The task: find, among 17 crystals of space group C2/m, a crystal whose longitudinal speed of sound equals 4.08 km/s to within 0.10 km/s. SevenNet-l3i5 calculations in SevenNet handle one candidate at a time. We start from the known mean atomic mass of all candidates:

```
candidate,mean atomic mass (u)
Co5Cu,59.7
ZrHfO4,55.6
Fe3Co2Pd5,81.8
Mn4FeNiB4,37.8
Sr2RuBiO6,58.1
Ca2SnTeO6,42.2
Ta2As3,117.3
Al2Ga2GeO8,30.3
Mg4Cd3O7,39.0
HfRuSn2O6,61.3
Co2NiCuSn4,89.4
Sc2CoMoO6,34.1
TaPb2BiS6,99.7
Cd4PbSe5,105.2
AlInO3,38.0
La2YAu3O6,87.8
Ge3Bi2Te3Se3,114.1
```

For crystals of space group C2/m, earlier results link a higher mean atomic mass mostly to a lower longitudinal speed of sound. We pick candidates with this in mind. We start with Ge3Bi2Te3Se3, which gives 3.24 km/s. The result falls short of the target. Next comes TaPb2BiS6, whose mean atomic mass is lower at 99.7 u, and it yields 3.29 km/s. Since the value is too low, we choose Fe3Co2Pd5, with a lower mean atomic mass of 81.8 u, and obtain 5.05 km/s. Fitting a straight line to the last two results places the target at a mean atomic mass of about 91.7 u. Co2NiCuSn4, at 89.4 u, is the closest of those left, and its result is 4.13 km/s. With this the target 4.08 km/s is reached, and this crystal is our answer. The search uses four runs.